**How I picked one of the crystals that contain chlorine for its volume per atom**

The question is which of 13 crystals that contain chlorine has a volume per atom of 28.6 Å³, within 1.0 Å³. I calculated the volume per atom one candidate at a time with PBEsol in Quantum ESPRESSO.

The table below gives the known mean atomic mass of each candidate.

| candidate | mean atomic mass (u) |
|---|---|
| CaTiCl5 (C2/c) | 37.9 |
| Rb4I3Cl (Pm-3m) | 94.8 |
| Na4I3Cl (Pm-3m) | 63.5 |
| HfBN2Cl (I-4m2) | 50.6 |
| K2Na2Cl2O (I4/mmm) | 30.2 |
| Li4HCl3 (Pm-3m) | 16.9 |
| La3In4Cl (I4/mcm) | 113.9 |
| NaSr2AsCl2 (P-6m2) | 57.3 |
| Cs2SnBr4Cl2 (I4/mmm) | 86.1 |
| NaLiCl2 (P4/mmm) | 25.2 |
| K4I3Cl (Pm-3m) | 71.6 |
| Li6HS2Cl (C2) | 14.2 |
| Cs3LiIBrCl2 (P4/mmm) | 85.4 |

In earlier results for crystals that contain chlorine, the ones with a higher mean atomic mass mostly had a larger volume per atom, which is what I used here.

The first candidate is CaTiCl5, and its volume per atom comes out as 25.7 Å³. That is too low. The next candidate has a higher mean atomic mass. It is HfBN2Cl, at 50.6 u, and it gives 13.3 Å³. That result for HfBN2Cl goes against the trend, so the mean atomic mass alone doesn't decide it. I continued from this point. To bring the value up, Rb4I3Cl is chosen for its higher mean atomic mass (94.8 u). Result: 45.8 Å³. The straight line through the last two points hits the target around a mean atomic mass of 71.4 u. K4I3Cl is closest among the rest, with 71.6 u, and gives 40.1 Å³. This is too high, so a crystal with a lower mean atomic mass is next: NaSr2AsCl2, with 57.3 u. It gives 28.8 Å³. So this is the crystal I was looking for.